Locating the biaxial strain in the (0001) plane at which Ga3In2P5 (R3m) attains a prescribed volume per atom

This section follows a search for the biaxial strain in the (0001) plane that gives Ga3In2P5 (R3m) a volume per atom of 21.95 Å³, within 0.04 Å³, the volume per atom being calculated with PBEsol in Quantum ESPRESSO 7.5. It should be kept in mind that the available settings are restricted to -2.25, -1.5, -0.75 and 0 %, and no calculation can be performed between or beyond them.

The first run, at -2.25 %, gives 21.47 Å³.

It is known that stretching a crystal usually gives it more volume. With the current value too low, this fixes the side on which the search must continue, and the run with -1.5 % returned 21.71 Å³.

A straight line through the last two runs reaches the target at about -0.75 %. The nearest available setting is -0.75 %, which gives 21.95 Å³.

The value is within the tolerance, so the search stops at this point.